Using PBEsol in the unnamed plane-wave code, runs on ZrC (rock salt) are made at several values of biaxial strain in the (001) plane until the volume per atom comes to 13.181 Å³, within 0.020 Å³. No settings other than 0, +0.75, +1.5 and +2.25 % could be computed in this series.

A first calculation was made at 0 %. It gave 12.723 Å³.

Since the value so far is too low and stretching a crystal usually gives it more volume, the search continued with +1.5 %. This run gave 13.025 Å³.

A linear estimate from the last two results places the target near +2.27 %. The run at +2.25 %, the closest setting available, gave 13.179 Å³.

The result agrees with the target of 13.181 Å³ within the tolerance, so no further runs are needed. The search took three runs.